Search over share of S replaced by Te for a given volume per atom of In2SeS (R3m)

This section determines, by PBE+D3(BJ) calculations in the unnamed plane-wave code, the share of S replaced by Te that brings the volume per atom of In2SeS (R3m) to 30.991 Å³ with a tolerance of 0.200 Å³. The set of permitted settings is limited to 0, 33.3, 66.7 and 100 %, and any run must use one of these.

The first run, at 0 %, gives 27.700 Å³. Next is 66.7 %, which gives 30.890 Å³. It was chosen because the first run, at an extreme of the range, gave a value below the target, so only one side of the range was left to search. The result is within tolerance, which concludes the search.